Finding the pressure that gives Al2Ga2AsP3 (Pm) a chosen lattice parameter a

This record follows a search for the pressure that brings the lattice parameter a of Al2Ga2AsP3 (Pm) to 6.348 Å, within 0.002 Å. All runs used PBEsol in VASP. Keep in mind that runs exist for 0, 0.5, 1, 1.5 and 2 GPa only.

The first run, at 1 GPa, gives 6.370 Å.

We know that pressure usually shortens the lattice parameters. With the value too high, the next run uses 2 GPa and gives 6.348 Å.

The run at 2 GPa gives 6.348 Å and meets the target of 6.348 Å. In total we needed two runs.